# Finding the pressure at which K2ReCl2F4 (P4/mmm) reaches a target lattice parameter c

The task is to bring the lattice parameter c of K2ReCl2F4 (P4/mmm) to 9.63 Å, within 0.07 Å, by changing the pressure. Each run is a SevenNet-l3i5 calculation in SevenNet. We can only run the calculation at 0, 1.5, 3 and 4.5 GPa. No other settings are available.

We begin with 0 GPa and obtain 11.07 Å.

With the value too high, and knowing that pressure usually shortens the lattice parameters, we choose 1.5 GPa. This run gives 10.60 Å.

Fit a straight line to the last two points. It predicts the target at about 4.6 GPa. So we try 4.5 GPa, which gives 9.62 Å.

This is close enough to 9.63 Å. The search ends after three runs.